Picking one of the crystals that contain sulfur by its minimum direct gap

We search 12 crystals that contain sulfur for a minimum direct gap of 0.841 eV. The tolerance is 0.050 eV. Candidates are calculated one at a time with LDA in GPAW with local orbitals. The crystal structures were relaxed beforehand with r2SCAN.

Each candidate's mean atomic mass is known in advance, as follows:

```
candidate	mean atomic mass (u)
Ga2S3 (Imm2)	47.13
ZnCd2Se2S (Cm)	80.03
Pb2SeS (P-4m2)	131.36
Mg2BeCd2HgS6 (Pm)	56.28
Cd5SnSeS5 (Cm)	76.67
Zn3HgSeS3 (R3m)	71.49
MgCd5SeS5 (Cm)	68.80
Y2S3 (P-3m1)	54.80
Ga2Se2S (Cm)	65.89
CdPbTeS (R3m)	119.82
AgHgAsS3 (Cc)	79.93
BeSO4 (I-4)	17.51
```

We know something from earlier results. In crystals that contain sulfur, the minimum direct gap is mostly smaller when the mean atomic mass is higher. The search uses this. The search begins with Ga2S3, which gives 1.326 eV. The result is too high. Y2S3 has a higher mean atomic mass, namely 54.80 u. It comes out at 1.925 eV. The result for Y2S3 moved away from the target, against the rule of thumb. So the mean atomic mass is not all that counts. The search continues. We are above the target. We pick a crystal with a higher mean atomic mass. That is Zn3HgSeS3, with 71.49 u, and it gives 0.844 eV. This crystal is the one sought. The search took three runs.